Target: a density of 4.595 g/cm³ for Al6CoNiRu (P-3m1), within 0.009 g/cm³, reached by adjusting the biaxial strain in the (0001) plane. Each run is a PBEsol calculation in VASP. No settings other than -1, 0, +1 and +2 % are available for runs.

A first run at -1 % gives 4.620 g/cm³. So far the result is too high. It is known that stretching a crystal usually lowers its density. The next setting was therefore +1 %, which gave 4.533 g/cm³. A straight line through the two latest results meets the target at about -0.4 %. The setting 0 % is taken as nearest and gives 4.577 g/cm³. A target of 4.595 g/cm³ falls between the results of the adjacent settings -1 % and 0 %. Both miss the tolerance. The best available is 0 %, at 4.577 g/cm³. The target is reached at about -0.4 % on a straight line between the two results.